The question is which of 10 crystals that contain arsenic has a minimum direct gap of 1.73 eV, within 0.07 eV. The minimum direct gap is calculated for one candidate at a time, with mBJ in VASP. Before these calculations, the structures were relaxed with another method. That method was r2SCAN. The following table gives one known value per candidate, the mean atomic mass.

\begin{tabular}{lrr}
\hline
candidate & structure & mean atomic mass (u) \\
\hline
Al3Ga3SbAs5 & Cm & 65.5 \\
Al4AsP3 & I-42m & 34.5 \\
LaAl2AsO6 & R32 & 36.4 \\
Sr3As2O8 & R-3m & 41.6 \\
Ga3AlAs4 & P-43m & 67.0 \\
CsHgAs3O6 & R3 & 59.5 \\
ScNiAs & half-Heusler & 59.5 \\
Al2GaSb2As & Imm2 & 73.7 \\
Al5As4P & R3m & 46.6 \\
In4As3P & I-42m & 89.4 \\
\hline
\end{tabular}

Earlier results for crystals that contain arsenic show a pattern. Those with a higher mean atomic mass mostly have a smaller minimum direct gap. This guides our choice among them.

The first candidate is Al5As4P. Its minimum direct gap comes out at 2.81 eV.

The value is too high. We therefore choose a crystal with a higher mean atomic mass. That crystal is CsHgAs3O6, with 59.5 u. It gives 3.04 eV.

With CsHgAs3O6, the value moved the wrong way. The rule of thumb does not hold here. The mean atomic mass alone does not decide the result. We continue. Since the result is too high, the next candidate has a higher mean atomic mass. It is Al2GaSb2As, whose mean atomic mass is 73.7 u. The calculation gives 1.25 eV.

The last two results define a straight line. That line reaches the target at a mean atomic mass of about 69.9 u. Of the candidates left, Ga3AlAs4 is nearest (67.0 u). It yields 1.75 eV.

The result lies within the tolerance. So this is the crystal sought.